Matching a target minimum direct gap within a set of crystals of three elements

Our question is which of 9 crystals of three elements has a minimum direct gap of 2.1 eV, allowing a tolerance of 0.1 eV. We calculate the minimum direct gap with AM05 in SIESTA 5.4.2, one candidate after another.

The following table lists the candidates together with their mean atomic mass, which is already known.

| candidate | mean atomic mass (u) |
|---|---|
| Ga2InN3 (R3) | 49.4 |
| Cd3PbS4 (Amm2) | 84.1 |
| BaSrO2 (P-6m2) | 64.2 |
| In5AsP4 (Cm) | 77.3 |
| MgSiN2 (Pna2_1) | 20.1 |
| NaHO (R3m) | 13.3 |
| Mg2Zn3O5 (Imm2) | 32.5 |
| Li2GeSe3 (Imm2) | 53.9 |
| Ga3In5P8 (C2) | 64.4 |

To choose among the candidates, we rely on earlier results for crystals of three elements. In those, a higher mean atomic mass has mostly been accompanied by a smaller minimum direct gap. For Li2GeSe3, the first candidate, the result is 0.7 eV. To bring the value up toward the target, we pick a crystal with a lower mean atomic mass, namely Mg2Zn3O5 with 32.5 u. It yields 1.6 eV. From a linear estimate based on the last two results, the target lies at a mean atomic mass of about 20.6 u. Among those left, MgSiN2 is nearest (20.1 u) and gives 4.5 eV. This is where the search finishes, and it finishes without finding the crystal we wanted. From what we have learned so far, and following the rule behind the search, its mean atomic mass ought to fall between 20.1 u and 32.5 u. None of the remaining candidates has a mean atomic mass in that interval, so no further runs are needed. For reference, the best result came from Mg2Zn3O5, at 1.6 eV.